Target: lattice parameter c of 20.8923 Å for LaTaP2Cl2 (R-3m), within 0.0700 Å. Setting to vary: pressure. Calculations with PBE in CP2K. We can compute at 0, 2, 4 and 6 GPa and at no other settings.

First calculation at 0 GPa gives 21.7309 Å. So far the value is too high. We know that pressure usually shortens the lattice parameters. That points to 4 GPa, which gives 20.8661 Å. The result is within the tolerance. The search is finished after two runs.